Sought: the biaxial strain in the (001) plane that gives Si3Ge3SnC (Pmm2) a volume per atom of 19.09 Å³ ± 0.05 Å³. Method: r2SCAN. Program: VASP. Calculations are available only at -3.6, -2.4, -1.2 and 0 %.

The first run, at 0 %, gives 19.37 Å³. The result is too high. The next setting, -2.4 %, was taken on the side indicated by the fact that stretching a crystal usually gives it more volume. It gave 18.77 Å³. A straight line through the last two runs reaches the target at about -1.1 %. The nearest available setting is -1.2 %, which gives 19.08 Å³. The deviation from the target 19.09 Å³ is within the tolerance, so the search stops here.